Using AM05 in SIESTA, we calculate the formation energy of one candidate after another from 12 crystals of three elements until one comes within 0.070 eV/atom of -1.982 eV/atom. For each candidate we already know the mean atomic mass, as listed below.

\begin{tabular}{lrr}
\hline
candidate & structure & mean atomic mass (u) \\
\hline
Pt2SeS & P4/mmm & 125 \\
WMoN2 & Pmm2 & 77 \\
Ti2N2O & Cmc2\_1 & 28 \\
Ni2AgRh & P3m1 & 82 \\
Ga3In5Se8 & C2 & 88 \\
InAlN2 & P3m1 & 42 \\
Zn3Te2Se & P-3m1 & 88 \\
Ga2InN3 & R3 & 49 \\
GeSnO4 & Pnc2 & 43 \\
CuAg2Sn & I-4m2 & 99 \\
Ga3In5S8 & C2 & 65 \\
VMoN2 & P6\_3/mmc & 44 \\
\hline
\end{tabular}

The choice is guided by earlier results for crystals of three elements, in which those with a higher mean atomic mass mostly have a higher formation energy as well.

Starting with WMoN2, we obtain a formation energy of -0.532 eV/atom.

That is too high, so the next candidate is a crystal with a lower mean atomic mass: Ti2N2O, whose mean atomic mass is 28 u. It gives -1.982 eV/atom.

At -1.982 eV/atom, the result for Ti2N2O is close enough to -1.982 eV/atom, and two runs were needed to find it.